The question is which strain along [001] under uniaxial stress brings the density of CuAu3Sn4 (P2/m) to 10.94 g/cm³, within 0.01 g/cm³. Runs with PBEsol in VASP are used to find it. The available runs cover the settings -3, -1.5, 0, +1.5 and +3 %. No other setting can be run.

The first run, at 0 %, gives 10.90 g/cm³. The last result was too low. The correction follows from the fact that stretching a crystal usually lowers its density. The next run was made at -3 %. This gave 10.98 g/cm³. The last two runs suggest, by a linear estimate, a setting of about -1.5 %. The closest available one is -1.5 %. It gives 10.94 g/cm³. This value is within the tolerance. The search ends after three runs.